Finding the biaxial strain in its plane at which Bi2BrClO2 (single layer) reaches a chosen maximum zone-centre phonon frequency without LO shift

The aim here is a maximum zone-centre phonon frequency without LO shift of 510.92 cm⁻¹ for Bi2BrClO2 (single layer), accurate to 2.00 cm⁻¹, and the setting to vary is the biaxial strain in its plane. All runs use SevenNet-l3i5+D3(BJ) in SevenNet 0.13.0. It is worth stating the constraint explicitly: the only settings available for runs are -2, -1, 0, +1 and +2 %.

The first calculation is done at 0 %. It gives 530.48 cm⁻¹. That is too high, and from one run we cannot tell which way to go. So we try -1 % as well, which gives 540.21 cm⁻¹. If we draw a straight line through the last two points, it meets the target near +2.0 %. We take +2 %, the closest setting we have, and obtain 510.90 cm⁻¹. The result is close enough to the target of 510.92 cm⁻¹, and no further runs are needed.